The task is to find, among 8 films that contain oxygen, a crystal whose minimum direct gap is 1.0 eV within 0.1 eV. Each candidate is calculated in turn with PBE, using VASP 6.6.1. Earlier calculations give the mean nearest-neighbour distance of each candidate:

```
candidate         crystal structure                     film  mean nearest-neighbour distance (Å)
Sr2ZrTiO6(100)                 I4/m                    5.7 Å                               2.0270
TiSiO4(010)                    Cmmm                    6.4 Å                               1.7976
HfSiO4(10-10)                P6_3mc                    5.1 Å                               1.7004
LiAlO2(11-20)                  R-3m                    7.0 Å                               1.8786
ScAlGa2O6(100)                    –  12 Å, Sc at the surface                               1.8744
Zr3Ti3Se4O8(001)                  –   8 Å, Se at the surface                               2.0743
LaZnSbO(100)                 P4/nmm                    4.2 Å                               2.4363
MgZnO2(100)                    Ama2                    4.9 Å                               1.9369
```

Earlier results hold a useful trend for films that contain oxygen. Their minimum direct gaps mostly fall as their mean nearest-neighbour distances rise, so a larger mean nearest-neighbour distance points to a smaller minimum direct gap, and this guides the choice.

For the first candidate, ScAlGa2O6(100), the result is 3.3 eV.

The value exceeds the target. A crystal with a larger mean nearest-neighbour distance is next, Zr3Ti3Se4O8(001) with 2.0743 Å, and it gives 1.0 eV.

This crystal is the one sought, and the search ends.